# Looking through crystals of three elements for a given band gap

Of 11 crystals of three elements, I want the one whose band gap is 1.58 eV, within 0.06 eV. Calculations with B3LYP in PySCF are done for one candidate at a time. These calculations start from structures relaxed earlier with r2SCAN.

The candidates and their known mean atomic masses are:

| candidate | structure | mean atomic mass (u) |
|---|---|---|
| Al4SbAs3 | P-43m | 56.81 |
| KGeI3 | cubic perovskite | 98.49 |
| B2PN | P-4m2 | 16.65 |
| B3P2N | P3m1 | 18.06 |
| Al3P2N | P3m1 | 26.15 |
| Si4Ge3Sn | Pmm2 | 56.12 |
| AlGa3Sb4 | Amm2 | 90.40 |
| InTlS2 | P6_3/mmc | 95.83 |
| GaAl3As4 | P-43m | 56.29 |
| SiGeSn2 | P-4m2 | 84.53 |
| Ge3SnTe4 | Pmmm | 105.88 |

The choice is guided by earlier results for crystals of three elements. In these, crystals with a higher mean atomic mass mostly have a smaller band gap. The calculation for B2PN, the first candidate, gives 2.25 eV. The result is above the target. I turn to a crystal with a higher mean atomic mass, Si4Ge3Sn (56.12 u), which gives 1.62 eV. The search is complete after two runs, since this crystal is the one that was looked for.